## Screening crystals that contain zinc for a wanted effective electron mass

Using mBJ in VASP 6.6.1, we calculate the effective electron mass of 11 crystals that contain zinc one by one until one comes within 0.01 mₑ of 0.34 mₑ. Before these calculations, all structures were relaxed with r2SCAN. Earlier calculations give the minimum direct gap for each candidate:

```
candidate                   minimum direct gap (eV)
ZnGeAs2 (I-42d)                                 1.1
NaZn2AlTe4 (I-42m)                              2.3
Mg3Zn2CdS6 (Pm)                                 3.7
Zn2AlGa3O8 (R-3m)                               4.9
K2Zn6O7 (P4_2/mnm)                              2.8
ZnCd4Se5 (I-4m2)                                2.0
Zn4Te2SeS (Pmm2)                                2.2
CsZnCl3 (cubic perovskite)                      3.9
MgZn4O5 (P6_3mc)                                2.9
MgZnGa4O8 (F-43m)                               4.9
Zn4Te2SeS (P3m1)                                1.8
```

To choose among the candidates, we lean on earlier results for crystals that contain zinc. In those, a larger minimum direct gap mostly came with a larger effective electron mass.

Starting with MgZnGa4O8, we get 0.36 mₑ. To bring the value down, we choose a crystal with a smaller minimum direct gap, namely Mg3Zn2CdS6 (3.7 eV). The result is 0.30 mₑ. The result is below the target, so we move to a larger minimum direct gap and try CsZnCl3, at 3.9 eV. It gives 0.34 mₑ. This is close enough to the target of 0.34 mₑ, so the search ends with this crystal after three runs.